# Finding a crystal with a given maximum zone-centre phonon frequency without LO shift among crystals that contain cerium

Target: a maximum zone-centre phonon frequency without LO shift of 223 cm⁻¹, within 20 cm⁻¹, from a pool of 10 crystals that contain cerium. Each run covers one candidate, using LDA in VASP. The table below lists the mean atomic mass of each candidate, which is already known.

| candidate | structure | mean atomic mass (u) |
|---|---|---|
| CeO2 | fluorite | 57.37 |
| CeSO | half-Heusler | 62.73 |
| CeO2 | I4_1/amd | 57.37 |
| CeSeO | half-Heusler | 78.36 |
| Ce2ZrSe6 | P-3m1 | 93.92 |
| CeO2 | rutile | 57.37 |
| Ce3Ga | Cu3Au type | 122.52 |
| CeTeO | half-Heusler | 94.57 |
| CeB6 | Pm-3m | 29.28 |
| Ce2ZrS6 | P-3m1 | 62.65 |

Among crystals that contain cerium, a higher mean atomic mass has mostly gone with a lower maximum zone-centre phonon frequency without LO shift in earlier results, and the search uses this as a guide. A first run on CeO2 (fluorite) yields 446 cm⁻¹. With the result too high, we turn to CeSO, which has a higher mean atomic mass (62.73 u). Result: 334 cm⁻¹. Too high. Moving to a higher mean atomic mass, we try CeSeO (78.36 u) and get 235 cm⁻¹. The search is therefore over: this crystal meets 223 cm⁻¹.